**Transverse strain of TiAl2 (Cmmm) as a function of strain along [100] under uniaxial stress**

The question considered here is at which strain along [100] under uniaxial stress the transverse strain of TiAl2 (Cmmm) reaches -0.365 %, to within 0.070 %. It is answered by calculations with PET-OMat-S in UPET. It should be understood that results can be obtained solely at -2.4, -1.2, +1.2 and +2.4 %.

The search begins at -1.2 %, where the value obtained is 0.360 %. The next run uses +1.2 % and gives -0.339 %. This setting was chosen because the value so far was too high, and a crystal that is stretched in one direction usually shrinks across it. The result is thus close enough to the target, and the search is complete after two runs.